**Matching a desired change in volume per atom within point defects in crystals that contain niobium**

The aim is to find, among 10 point defects in crystals that contain niobium, a crystal whose change in volume per atom is −0.8 % within 0.1 %. Each candidate is calculated in turn with rev-vdW-DF2 in VASP. Previous calculations give the distance to the site's neighbours of all candidates. They are shown in the following table.

| candidate | crystal structure | defect | mean distance to neighbours (Å) |
|---|---|---|---|
| NbW2MoS8 | Pmm2 | Ta-doped, cell of 24 atoms | 2.453 |
| NbWTe2S2 | P-6m2 | Fe-doped, cell of 24 atoms | 2.625 |
| NbSe2 | P6_3/mmc | S-doped, cell of 24 atoms | 2.458 |
| NbMnBr6 | P-31m | 5.56% S | 2.328 |
| NbW2SnS8 | P-6m2 | Te-doped, cell of 36 atoms | 2.799 |
| NbMoSe2S2 | P3m1 | Sb-doped, cell of 24 atoms | 2.946 |
| NbWTeS3 | P3m1 | Sb-doped, +0.8% biaxial strain in the (0001) plane, cell of 24 atoms | 2.826 |
| NbW2MoSe8 | P-6m2 | 25% Bi | 2.968 |
| NbWMo2Se8 | P-6m2 | Bi-doped, cell of 36 atoms | 2.892 |
| NbW3Se6S2 | P3m1 | Te-doped, cell of 36 atoms | 2.721 |

We rely on a trend found in earlier results for point defects in crystals that contain niobium. A larger distance to the site's neighbours there mostly comes with a larger change in volume per atom. This trend informs which candidate to try. The first candidate is Te-doped NbW3Se6S2, with a change in volume per atom of 1.1 %. This result is too high, so the next candidate should have a smaller distance to the site's neighbours. It is S-doped NbSe2, with a distance to the site's neighbours of 2.458 Å, and gives −0.7 %. This crystal meets the target within the tolerance. The search is complete.